The task is to identify, from 13 crystals that contain silicon, a crystal whose density equals 4.5 g/cm³ within 0.3 g/cm³. I proceed candidate by candidate, calculating the density with LDA in Quantum ESPRESSO. I list here the mean atomic mass of the candidates, a quantity already available for all of them.

| candidate | structure | mean atomic mass (u) |
|---|---|---|
| CoPtMo2Si8 | P2/m | 55.88 |
| HfTa3Si4 | Pmma | 104.21 |
| Si7C | P-43m | 26.08 |
| TaPtSi | half-Heusler | 134.71 |
| TiSi2 | fluorite | 34.68 |
| ZnSiO3 | R-3 | 28.29 |
| Zr5Si2C3 | R-3m | 54.83 |
| NbCoSi | half-Heusler | 59.97 |
| TiSi | Cmcm | 37.98 |
| CoSi | P2_13 | 43.51 |
| WSi2 | P6/mmm | 80.00 |
| Na4HgRh2Si | R3m | 65.81 |
| TiSi2 | Fddd | 34.68 |

Earlier results for crystals that contain silicon show that those with a higher mean atomic mass mostly have a higher density. I use this to guide the choice of the next candidate.

A first calculation, for Si7C, gives 2.6 g/cm³. Too low. The next choice is therefore TiSi, with a higher mean atomic mass of 37.98 u. Its result is 4.5 g/cm³. The search is over: this is the crystal that meets the target of 4.5 g/cm³.